The task is to find, among 10 crystals of three elements, a crystal whose density of states near the Fermi level is 0.25 states/eV per atom within 0.02 states/eV per atom. We use LDA+U in GPAW 26.7.0 and calculate one candidate after the other. For the geometry, we used structures that had already been relaxed with r2SCAN. For every candidate, the mean atomic mass is known in advance. Here are the values:

| candidate | structure | mean atomic mass (u) |
|---|---|---|
| TiBiO3 | R3m | 61 |
| RuBiO3 | R3m | 72 |
| Cu2PbO3 | Cmmm | 64 |
| Pd2PbO3 | Cmmm | 78 |
| BaCuO2 | Cmcm | 58 |
| BaCuO2 | Pmma | 58 |
| MnHO2 | Cmcm | 22 |
| NbVO4 | I-4m2 | 35 |
| CuSnO3 | R-3 | 46 |
| LaNiO3 | cubic perovskite | 49 |

Among crystals of three elements, earlier results show the density of states near the Fermi level mostly rising with the mean atomic mass: a higher mean atomic mass usually means a higher density of states near the Fermi level. This guides the search.

For RuBiO3, our first candidate, the calculation gives 0.65 states/eV per atom.

Since we are above the target, we move to a lower mean atomic mass and try CuSnO3, with a mean atomic mass of 46 u. This gives 0.54 states/eV per atom.

Too high. Next is MnHO2, whose mean atomic mass is lower, at 22 u. Its result is 0.25 states/eV per atom.

We are within the tolerance now, so the search stops here with this crystal after three runs.